Screening crystals with the zinc-blende structure for a chosen lattice thermal conductivity at 300 K

The task: find which of 12 crystals with the zinc-blende structure reaches a lattice thermal conductivity at 300 K of 478.05 W/(m K), within 30.00 W/(m K), calculating one candidate at a time with PET-OMat-S+D3(BJ) in UPET. For all candidates the mean atomic mass is known beforehand:

| candidate | mean atomic mass (u) |
|---|---|
| SiC | 20 |
| AlP | 29 |
| AlN | 20 |
| HgS | 116 |
| BeSe | 44 |
| AlAs | 51 |
| CdSe | 96 |
| BN | 12 |
| BAs | 43 |
| MgTe | 76 |
| AlSb | 74 |
| InP | 73 |

For crystals with the zinc-blende structure, earlier results link a higher mean atomic mass to lower values of lattice thermal conductivity at 300 K in most cases, which guides the choice of candidate.

First comes HgS, which gives 1.41 W/(m K). Too low. Moving to a lower mean atomic mass, the next candidate is InP (73 u), which yields 66.26 W/(m K). The value is too low, so AlP is tried next for its lower mean atomic mass of 29 u. It gives 95.70 W/(m K). That is too low, so a crystal with a lower mean atomic mass comes next: BN, with 12 u. It gives 800.06 W/(m K). This is above the target. A candidate with a higher mean atomic mass should help, and SiC has one, at 20 u. Its result is 481.40 W/(m K). The search therefore ends here with the crystal sought.